## Which of the crystals that contain germanium has the wanted effective electron mass

The task is to find, among 16 crystals that contain germanium, one whose effective electron mass is 0.48 mₑ, within 0.02 mₑ. I calculate candidates one by one with PBE+D3(BJ) in CP2K. For the structures, I rely on relaxations done with PBEsol before the present calculations. The table below lists the band gap of each candidate from earlier calculations.

| candidate | structure | band gap (eV) |
|---|---|---|
| Cs2Ge2I3Br3 | Cm | 0.51 |
| SiGeSnN4 | Cm | 1.26 |
| CaLiGeHO4 | P2_1 | 4.02 |
| Ba3Al3SiGe2H3 | R3 | 0.67 |
| GeO2 | P6_3/mmc | 2.85 |
| Si4GePbN8 | Pm | 1.72 |
| SiGeSn2O8 | P2/m | 1.46 |
| SiGe5N8 | F-43m | 1.98 |
| Rb2Ag2SiGeO6 | C2 | 1.50 |
| Si2Ge3SnN8 | Pm | 2.34 |
| Mg3SiGe2N6 | P31c | 0.51 |
| Si5GeN8 | Cc | 4.26 |
| SiGe2SnO8 | C2/m | 1.72 |
| Si2GeN4 | Cc | 3.48 |
| In2SiGeO7 | Cm | 2.47 |
| Si3Ge3N8 | Cc | 3.50 |

Earlier results for crystals that contain germanium show that those with a larger band gap mostly have a larger effective electron mass, and I use that to guide the choice.

1. Cs2Ge2I3Br3 goes first, at 0.11 mₑ.
2. That is too low, so I take a crystal with a larger band gap next: CaLiGeHO4, whose band gap is 4.02 eV. It gives 0.47 mₑ.

This lies within the tolerance, so the search ends with this crystal after two runs.